The question here is at which biaxial strain in the (001) plane the density of Ga2In6Se5S3 (Pm) reaches 5.166 g/cm³, within 0.009 g/cm³. We answer it with PET-OMat-S+D3(BJ) calculations in UPET 0.3.1. Runs can be done at -2.4, -1.6, -0.8 and 0 %, but not at any setting in between or beyond.

At 0 %, the first result is 5.055 g/cm³.
Physics helps here: stretching a crystal usually lowers its density. As the current value is too low, we move to -0.8 %. The result is 5.112 g/cm³.
A linear estimate from the last two runs points to about -1.56 %. We use -1.6 %, the nearest setting we can run, and obtain 5.171 g/cm³.
This result is close enough, so no further runs are needed.